The target is an electron affinity of 2.95 eV with a tolerance of 0.09 eV, among 9 films that contain tin. Calculations use PBE in CP2K, one candidate at a time. Structure relaxation had been done beforehand with PBEsol.

Earlier calculations give the band gap of each candidate:

```
candidate          crystal structure                     film  band gap (eV)
Si2GeSn(11-20)                  P3m1          6.1 Å, H-capped          1.956
Ge4Sn2Te3Se3(010)                 Cm                    6.3 Å          0.512
BaSnPbO4(001)                      –  13 Å, Pb at the surface          2.315
Cd2SnO4(010)                    Pbam                   10.0 Å          0.692
Hf3SnO8(001)                    Immm                   10.2 Å          1.813
Mg2SnS3(010)                    Immm                   11.0 Å          1.668
SnS2(001)                      Fd-3m                   10.4 Å          0.893
Sn4PbSe5(100)                 I4/mmm                    4.2 Å          1.167
Ge4SnTe3Se2(010)                  Cm                    8.2 Å          0.643
```

Earlier calculations on films that contain tin show band gaps and electron affinities mostly moving in opposite directions: a larger band gap tends to come with a smaller electron affinity. The search relies on this.

The first candidate is Sn4PbSe5(100), with an electron affinity of 3.52 eV.

The result lies above the target. A crystal with a larger band gap comes next, Mg2SnS3(010) (1.668 eV), and gives 2.99 eV.

With this result, the crystal fits the target of 2.95 eV, and no further candidates are needed. The search took two runs.